A target band gap of 2.419 eV for GaN (wurtzite), within 0.010 eV, is approached by varying the biaxial strain in the (0001) plane, with each run computed using r2SCAN in the unnamed code. Calculations were restricted to -2, -1, 0, +1 and +2 %.

The first run, at 0 %, gives 2.351 eV. A value below the target is obtained, so a second point is required to establish the trend. At +1 %, 2.243 eV results. The target is estimated at roughly -0.6 % by a straight line through the last two points. The calculation is performed at the nearest available setting, -1 %, giving 2.396 eV. The previous step brought the value closer to the target without reaching it. Continuing to -2 % gives 2.423 eV. The target of 2.419 eV is thus met within the tolerance, and no further runs were required.